## Target volume per atom of Ta3AlCo8 (C2/m) reached through the pressure

At which pressure does the volume per atom of Ta3AlCo8 (C2/m) come to 12.126 Å³, within 0.010 Å³? This is determined with PBE in VASP. Calculations are available for 0, 1.5, 3 and 4.5 GPa only.

At 0 GPa, the first run yields 12.314 Å³. So far the value is too high. 1.5 GPa is tried next, since pressure lowers the volume per atom. It gives 12.236 Å³. The target is estimated at about 3.6 GPa by a straight line through the last two points. A run at 3 GPa, the nearest available setting, gives 12.159 Å³. The change was in the right direction but too small. A run further on, at 4.5 GPa, gives 12.086 Å³. The search ends without a match. Between the adjacent settings 3 GPa and 4.5 GPa the target of 12.126 Å³ is crossed, but both results are outside the tolerance. The nearest is 3 GPa with 12.159 Å³, and interpolation suggests about 3.7 GPa.